I went looking among 10 crystals that contain sulfur for one with a band gap of 1.482 eV (tolerance 0.090 eV), running GPAW with PBEsol+D3(BJ) on one candidate after another. Before these calculations I had relaxed the crystal structures with r2SCAN. Here are the candidates with their mean atomic mass, which I had beforehand:

| candidate | structure | mean atomic mass (u) |
|---|---|---|
| HgS | zinc blende | 116 |
| HgS | wurtzite | 116 |
| AlAgS2 | P6_3/mmc | 50 |
| Ga2SeS | Pmn2_1 | 63 |
| Na2SrSnS4 | I-42m | 48 |
| Mg6Te2Se3S | P3m1 | 56 |
| GeSnSeS3 | P1 | 61 |
| Zn6Te2Se3S | P3m1 | 76 |
| ZnCd3S4 | Pm | 66 |
| MgZnSeS | Cc | 50 |

Among crystals that contain sulfur, a higher mean atomic mass has mostly gone with a smaller band gap in earlier results. I let that steer which candidate to try.

For HgS (zinc blende), my first calculation, I got 0.000 eV. Too low. Next I took Zn6Te2Se3S, whose mean atomic mass is lower (76 u), and got 0.343 eV. As the last result was too low, the search moved to a lower mean atomic mass and took AlAgS2 (50 u), giving 1.646 eV. Too high. Next I took Mg6Te2Se3S, whose mean atomic mass is higher (56 u), and got 1.523 eV. That makes this the crystal I was after, matching 1.482 eV closely enough.